The share of Ge replaced by Si at which the lattice parameter a of Ti2WGe6 (C222) attains 4.88 Å, within 0.01 Å, was located by means of r2SCAN calculations in GPAW. Runs are available at 0, 33.3, 50, 83.3 and 100 % and at no other settings.

The first calculation, at 100 %, gave 4.69 Å. An extreme setting was used for the first run, and its value fell short of the target. The remaining candidates therefore all lay to one side of it. Moving to 50 % gave 4.79 Å. A linear estimate based on the last two runs places the target near 5 %. We therefore calculated at 0 %, the closest available setting, and obtained 4.89 Å. The result is within the tolerance, and no further runs were needed. In total the search took three runs.